Using LDA in the unnamed plane-wave code, we calculate the change in volume per atom of 8 tantalum-doped crystals one by one until a value of 2.007 %, within 0.070 %, is found. Values of the distance to the site's neighbours are already available for all candidates from earlier calculations and are summarized in the following table.

| candidate | crystal structure | defect | mean distance to neighbours (Å) |
|---|---|---|---|
| ZrHf2Ti2N5 | R3m | Ta-doped, cell of 40 atoms | 2.193 |
| Ti | P6/mmm | Ta-doped, cell of 36 atoms | 2.815 |
| HfAl3 | I4/mmm | Ta-doped, cell of 40 atoms | 2.822 |
| TiO2 | P4_2/mnm | Ta-doped, cell of 24 atoms | 1.966 |
| ZrHfC | Pmn2_1 | Ta-doped, cell of 24 atoms | 2.171 |
| ZrTiO4 | I-4m2 | Ta-doped, −1% biaxial strain in the (001) plane, cell of 30 atoms | 1.973 |
| MnMoO4 | P2/c | Ta-doped, cell of 24 atoms | 1.975 |
| Zr2NbMoN4 | Pmm2 | Ta-doped, cell of 32 atoms | 2.207 |

For tantalum-doped crystals, earlier results indicate that the change in volume per atom is mostly smaller when the distance to the site's neighbours is larger. The search makes use of this.

We start with Ta-doped ZrTiO4, which gives 1.073 %.

With the result below the target, we continue with Ta-doped TiO2, whose distance to the site's neighbours is smaller at 1.966 Å. It gives 1.971 %.

With this result, the crystal sought has been found, after two runs in total.